Effective hole mass of SiC (R3m) and the biaxial strain in the (0001) plane required for a given value

Calculations with PBE in VASP are carried out at several values of the biaxial strain in the (0001) plane until the effective hole mass of SiC (R3m) lies within 0.003 mₑ of 0.611 mₑ. Only the settings -1.6, -0.8, 0, +0.8 and +1.6 % may be used for the runs.

A first run at 0 % gives 0.617 mₑ. Since the result is too high and its trend with the setting is not yet known, a further run follows at +1.6 %, with 0.501 mₑ. The results at 0 % and +1.6 % lie on either side of the target. A run at the intermediate setting +0.8 % gives 0.609 mₑ. The result meets the target within the tolerance, and the search stops here, after three runs. The runs, interpolated, put exactly 0.611 mₑ at a setting of about +0.600 %.